This search looks for the pressure that gives MgB2 (P6/mmm) a lattice parameter c of 3.42 Å, allowing 0.01 Å. All runs are done in the unnamed plane-wave code with r2SCAN. The available settings are restricted to 0, 5, 10 and 20 GPa.

Starting point: 0 GPa, with a result of 3.52 Å. With the result too high, the search turns to the side indicated by physics: pressure usually shortens the lattice parameters. Accordingly, 5 GPa is run next and returns 3.47 Å. By a linear estimate through the last two points, the target lies at about 10.0 GPa. The next run uses 10 GPa and yields 3.42 Å. With this result inside the tolerance of the target, the search is complete.